### Controlling the density of La4Zr3O12 (R-3) through the share of Zr replaced by Si

Calculations with MACE-MPA-0 in MACE 0.3.16 were used to establish the share of Zr replaced by Si at which La4Zr3O12 (R-3) attained a density of 6.446 g/cm³, with a tolerance of 0.010 g/cm³. The grid of settings comprised 0, 33.3, 66.7 and 100 % only.

The initial setting was 66.7 %, giving 6.512 g/cm³.

As the first result lay above the target and its dependence on the setting was not yet known, the next run was made at 33.3 %. This gave 6.447 g/cm³.

This was within the tolerance, and the search ended.